For La3NbO7 (Cmcm), the share of La replaced by Y that brings the volume per atom to 13.904 Å³ within 0.090 Å³ was sought through calculations with PBEsol in VASP. The settings available for the runs are limited to 0, 33.3, 66.7, 83.3 and 100 %.

The first run, at 66.7 %, gave 13.359 Å³. As the value was too low and the direction of change was not yet known, a second run was made at 100 %. It gave 12.796 Å³.

A linear estimate from the last two runs places the target near 34 %. The run was made at 33.3 %, the closest setting available, and gave 13.956 Å³. As this falls within the tolerance, no further settings were examined.